My question here is which of 13 crystals of space group R3m reaches an effective electron mass of 0.45 mₑ, with a tolerance of 0.06 mₑ. I answered it by calculating candidates one after another with PBE in Quantum ESPRESSO 7.5.

The following table summarises the band gap of each candidate, taken from calculations carried out earlier.

| candidate | band gap (eV) |
|---|---|
| Zr2Pt2SiGe | 1.256 |
| LiCuIBr | 1.189 |
| Cd5Se4S | 0.511 |
| MgScGaO4 | 3.140 |
| MgZn4S5 | 2.163 |
| ScAlO3 | 4.034 |
| ScZnInO4 | 1.751 |
| Mg5SeS4 | 2.655 |
| ZnSn3Te3Se | 0.331 |
| Al5Ga2As5P2 | 1.129 |
| AlIn3As2P2 | 0.304 |
| Mg5Te4S | 1.837 |
| SrHfO2F2 | 4.688 |

To choose among the candidates, I rely on a trend seen in earlier results for crystals of space group R3m: where the band gap is larger, the effective electron mass is mostly larger as well.

I began with Mg5Te4S, for which the effective electron mass comes out as 0.23 mₑ.

As the value is too low, I went on to MgZn4S5, whose band gap of 2.163 eV is larger. The calculation gives 0.18 mₑ.

Contrary to expectation, MgZn4S5 moves the result away from the target. The band gap is thus only a partial guide, but I keep to the search. Since the value falls short of the target, the next candidate should have a larger band gap. I chose Mg5SeS4 (2.655 eV) and obtained 0.25 mₑ.

The straight line through the previous two points meets the target at a band gap near 4.061 eV. I chose ScAlO3, at 4.034 eV, as the nearest remaining candidate and found 1.61 mₑ.

A linear estimate from the last two results places the target near a band gap of 2.858 eV. The closest remaining candidate is MgScGaO4 (3.140 eV), which gives 0.42 mₑ.

This is the crystal I was looking for, so the search ends here, after five runs.